The mean nearest-neighbour distance of Ti3Rh5 (Pbam) depends on the shear strain between [100] and [001]. Target: 2.552 Å, tolerance 0.001 Å. Each run is an r2SCAN calculation in VASP. The run grid is fixed at 0, +1.12, +2.25 and +3.38 %. Points between these settings cannot be run.

We begin at +3.38 % and get 2.547 Å. The first run used a setting at the end of the range. Its result was too low. Only settings on one side remain. The next run uses +2.25 %. It gives 2.552 Å. This falls within the tolerance, and the search is done.